This search addresses the pressure at which Si2GeSnO8 (Pm) attains a volume per atom of 9.36 Å³ (tolerance 0.01 Å³), using MACE at the MACE-MPA-0 level. The search was confined to the discrete settings 0, 2.5, 5 and 7.5 GPa.

The search is started at 0 GPa, where 9.55 Å³ is obtained.
The current value was too high. Given that pressure lowers the volume per atom, a run at 5 GPa was carried out, and 9.35 Å³ was found.
The target of 9.36 Å³ is thus met within the tolerance, and no further runs were required.
Interpolation between the runs places a value of exactly 9.36 Å³ at about 4.75 GPa.